Crystals of space group I-42m: picking a crystal by its minimum direct gap

Find one of 9 crystals of space group I-42m whose minimum direct gap is 0.861 eV, within 0.100 eV. You compute the candidates one after another using r2SCAN in VASP 6.6.1.

Previous calculations supply the formation energy of all candidates, listed below.

| candidate | formation energy (eV/atom) |
|---|---|
| Li3PO4 | -2.63 |
| Cu2ZnSnS4 | -0.58 |
| SrAl2SnO6 | -2.73 |
| BaSrHf2O6 | -3.74 |
| NaLaZr2O6 | -3.50 |
| GaCd2AgS4 | -0.72 |
| MgGa2Se4 | -0.92 |
| NaLaTi2O6 | -3.37 |
| KLaTi2O6 | -3.36 |

For crystals of space group I-42m, previous calculations show that formation energy and minimum direct gap mostly move in opposite directions. A higher formation energy thus points to a smaller minimum direct gap, and we choose accordingly.

For Cu2ZnSnS4, the first candidate, you obtain 0.366 eV. The value is too low. Next is MgGa2Se4, whose formation energy of -0.92 eV/atom is lower, and the result is 1.680 eV. The last two points suggest, on a straight line, a formation energy of roughly -0.71 eV/atom. Among the remaining crystals GaCd2AgS4 is closest, at -0.72 eV/atom. Its result is 1.427 eV. None of the untried candidates has a formation energy between -0.72 eV/atom and -0.58 eV/atom, the range that the results and the search rule point to. The search therefore ends without a match after three runs. The closest value comes from Cu2ZnSnS4: 0.366 eV.